## Locating a wanted longitudinal speed of sound among crystals that contain oxygen

The search covers 10 crystals that contain oxygen and seeks a longitudinal speed of sound of 7.00 km/s, within 0.20 km/s, using PBE in the unnamed plane-wave code for one candidate after another.

Each candidate already has a calculated mean nearest-neighbour distance from earlier work, listed here:

| candidate | structure | mean nearest-neighbour distance (Å) |
|---|---|---|
| Al2MoO6 | P4_2/mnm | 1.900 |
| MgCd2O3 | P3m1 | 2.102 |
| ScInCu2O4 | P-3m1 | 1.922 |
| VO2 | rutile | 1.922 |
| KLaZr2O6 | P4/mmm | 2.238 |
| Na3BiO4 | I-42m | 2.145 |
| YGaIn2O6 | R3 | 2.084 |
| TiVW2O8 | Immm | 1.965 |
| LuTaO4 | C2/c | 1.966 |
| Si3SnO8 | Immm | 1.812 |

In earlier results for crystals that contain oxygen, the longitudinal speed of sound is mostly lower when the mean nearest-neighbour distance is larger. The candidates are chosen with this in mind.

YGaIn2O6 comes first and gives 5.95 km/s.

The result falls short of the target. The search moves to a smaller mean nearest-neighbour distance and takes LuTaO4 (1.966 Å), which gives 5.09 km/s.

The result for LuTaO4 moves away from the target, against the rule of thumb, so the mean nearest-neighbour distance does not settle the matter alone. Since the value lies below the target, the search picks Si3SnO8, whose mean nearest-neighbour distance of 1.812 Å is smaller. It gives 9.19 km/s.

A linear estimate from the last two results places the target near a mean nearest-neighbour distance of 1.894 Å. The closest candidate left is Al2MoO6, at 1.900 Å, which yields 8.98 km/s.

The value is too high, so TiVW2O8, with a larger mean nearest-neighbour distance of 1.965 Å, comes next and gives 7.06 km/s.

With this match, the search concludes after five runs.